# Selecting from crystals of space group P4mm by elastic constant C12

We look among 8 crystals of space group P4mm for one whose elastic constant C12 equals 96.78 GPa to within 1.00 GPa. Each candidate in turn receives a rev-vdW-DF2 calculation in VASP 6.6.1.

Previous calculations provide the volume per atom of all candidates, and the following table summarizes them.

| candidate | volume per atom (Å³) |
|---|---|
| ZnSnTe2 | 30.7 |
| GePbO2 | 16.5 |
| BaSnO2 | 18.5 |
| Ni2SeS | 17.0 |
| PbTiO3 | 12.8 |
| Fe2SeS | 17.0 |
| SnPbO2 | 19.0 |
| GeSnO2 | 16.0 |

The choice of the next candidate follows a trend seen in earlier results for crystals of space group P4mm: a larger volume per atom mostly comes with a lower elastic constant C12. A first calculation, for BaSnO2, returns 82.39 GPa. Since the result falls short of the target, the next candidate has a smaller volume per atom. We take PbTiO3 (12.8 Å³) and find 102.03 GPa. From a linear estimate through the last two points, the target requires a volume per atom near 14.3 Å³. The nearest remaining candidate is GeSnO2, at 16.0 Å³, which gives 97.05 GPa. The crystal therefore satisfies the condition, and the search stops here.